We search 10 crystals that contain cadmium for one with a band gap of 5.28 eV to within 0.10 eV, running HSE06@PBE calculations in GPAW one candidate at a time. Structural relaxation was done in a separate step with r2SCAN, ahead of these calculations. The table below gives the known mean atomic mass of each candidate.

```
candidate,structure,mean atomic mass (u)
ZnCdSn4O10,Amm2,50.8
CdSiAs2,I-42d,72.6
ZnCdC2O6,R-3,29.8
MgHfCdGeO6,R3,48.4
Mg2Cd2Te2SeS,Pmm2,80.0
HfCd4SnO8,P2/m,62.5
CdCl2,rutile,61.1
AlInCdTe4,I-4,109.2
MgZn2CdS4,Amm2,49.5
Zn3Cd2HgS6,P1,67.8
```

For crystals that contain cadmium, earlier results suggest a simple guide: a higher mean atomic mass usually comes with a smaller band gap.

The first candidate is CdSiAs2, with a band gap of 1.28 eV.

Since the result is below the target, we pick a crystal with a lower mean atomic mass, namely ZnCdC2O6 (29.8 u). It gives 5.22 eV.

This is close enough, so the search ends with this crystal after two runs.